The question considered is which strain along [001] under uniaxial stress brings the mean nearest-neighbour distance of GeSn3O8 (Cmmm) to 1.957 Å, with a tolerance of 0.001 Å. It is answered by PET-MAD-S 1.6 calculations in UPET. Results exist for the settings -3, -2, -1 and 0 % only. Intermediate settings were not computed.

At 0 %, the initial calculation yields 1.967 Å.

As stretching a crystal usually moves its atoms apart, and the value obtained so far was too high, the search continued with -1 %. The result was 1.964 Å.

From the last two points, a linear estimate puts the target at roughly -3.3 %. The nearest setting is -3 %, where the result is 1.956 Å.

This is within the tolerance, and the search ends here.

All of the runs described in this section appear in the table below, ordered as they were performed.

```
strain (%)  mean nearest-neighbour distance (Å)
0                                         1.967
-1                                        1.964
-3                                        1.956
```